**Determination of the share of Si replaced by Hf that yields a prescribed mean nearest-neighbour distance in Si3SnO8 (C2/m)**

A sequence of runs with PBEsol in SIESTA 5.4.2 is carried out to identify the share of Si replaced by Hf at which the mean nearest-neighbour distance of Si3SnO8 (C2/m) equals 2.0762 Å within 0.0100 Å. The settings considered here are restricted to 0, 33.3, 66.7 and 100 %.

The search is begun at 33.3 %, where 1.8276 Å is found. Since the value is too low and the direction of change is not yet known, a second calculation is carried out at 0 %, yielding 1.8146 Å. The change moved the value away from the target. A run on the opposite side, at 66.7 %, yields 1.9144 Å.

The change was in the correct direction but insufficient. A run further on, at 100 %, yields 2.0772 Å. This lies within the tolerance, and the search was concluded after four runs. An exact value of 2.0762 Å would correspond, by interpolation between the runs, to roughly 99.8 %.